Here, 10 crystals of the Cu3Au type are candidates. One of them should have a maximum zone-centre phonon frequency without LO shift of 209.77 cm⁻¹, within 5.00 cm⁻¹. The candidates are calculated one by one with PET-OMat-S, using UPET.

Known values of mean atomic mass are given for all candidates in the following table.

```
candidate,mean atomic mass (u)
AlNi3,50.8
YPt3,168.5
InNi3,72.7
ScPd3,91.1
Fe3Ag,68.9
CdAu3,175.8
AlPd3,86.6
GaAu3,165.2
Fe3Sn,71.6
Ti3In,64.6
```

Earlier results for crystals of the Cu3Au type show that those with a higher mean atomic mass mostly have a lower maximum zone-centre phonon frequency without LO shift. This is used to guide the choice.

The first candidate is AlPd3. Its maximum zone-centre phonon frequency without LO shift comes out as 225.04 cm⁻¹.

The result is too high. A higher mean atomic mass is therefore sought. GaAu3 is chosen (165.2 u), and it gives 122.27 cm⁻¹.

A straight line through the last two results puts the target at a mean atomic mass of about 98.3 u. Of the crystals left, ScPd3 comes nearest, with 91.1 u. It gives 196.24 cm⁻¹.

Among the untried candidates, none has a mean atomic mass between 86.6 u and 91.1 u. This interval is where the wanted crystal is expected, given the results so far and the search rule. The search is therefore ended without a hit. The closest value was 196.24 cm⁻¹, for ScPd3.